# Adjusting strain along [11-20] under uniaxial stress to obtain a given volume per atom for Sc4ZnAs4S (R3m)

The question taken up next concerns Sc4ZnAs4S (R3m): which strain along [11-20] under uniaxial stress gives it a volume per atom of 25.97 Å³, to within 0.01 Å³? It is settled by calculations with PBEsol in VASP. Calculations are available at -1.5, -1, -0.5 and 0 % and at no other settings.

The first run, at 0 %, gives 26.00 Å³. With the current result too high, the next step follows from the fact that stretching a crystal usually gives it more volume. That step is -1 %, and its value is 25.93 Å³. A linear estimate from the last two results puts the target near -0.43 %. The closest setting that can be used is -0.5 %, where the result is 25.97 Å³. Since this falls within the tolerance, the search is complete.